## Target volume per atom of FeCoNiPd (Pmmm) and the biaxial strain in the (100) plane that yields it

We search for the biaxial strain in the (100) plane at which the volume per atom of FeCoNiPd (Pmmm) reaches 11.461 Å³ within 0.030 Å³, using PBEsol calculations in VASP. The available settings are limited to -3, -1.5, 0, +1.5 and +3 %.

At +3 %, the first calculation yields 12.013 Å³. So far the result is too high. From physics, stretching a crystal usually gives it more volume. This points to +1.5 %, and the run gives 11.897 Å³. A straight line through the last two runs reaches the target at about -4.1 %. The nearest available setting is -3 %, which gives 11.468 Å³. The search therefore ends after three runs, since the result falls within the tolerance.